This section finds the biaxial strain in the (0001) plane that gives MgZn2SeS2 (P3m1) a volume per atom of 21.37 Å³, within 0.09 Å³. All runs used PBE as implemented in VASP. Only -3, -1.5, 0, +1.5 and +3 % are available as settings for the runs.

We started at 0 %. This gives 22.26 Å³. The current result is too high. Because stretching a crystal usually gives it more volume, the search moved to -3 %, which gave 21.38 Å³. The target was 21.37 Å³, and this result is within the tolerance. The search ended after two runs.